Search over biaxial strain in the (001) plane for a chosen Fermi velocity of TiCd (P4/nmm)

At what biaxial strain in the (001) plane does the Fermi velocity of TiCd (P4/nmm) come to 3.43 ×10⁵ m/s within 0.03 ×10⁵ m/s? I determined this with PBEsol calculations in FLEUR. The available runs cover 0, +1, +2 and +3 % and nothing in between.

The run at +2 % comes out at 3.24 ×10⁵ m/s. That is too low, and one run does not tell me which way to go, so I try 0 % next. It gives 3.59 ×10⁵ m/s. A linear estimate gives about +0.9 %. The nearest available setting is +1 %, and there the value is 3.42 ×10⁵ m/s. That is within the tolerance, so I ended the search here after three runs.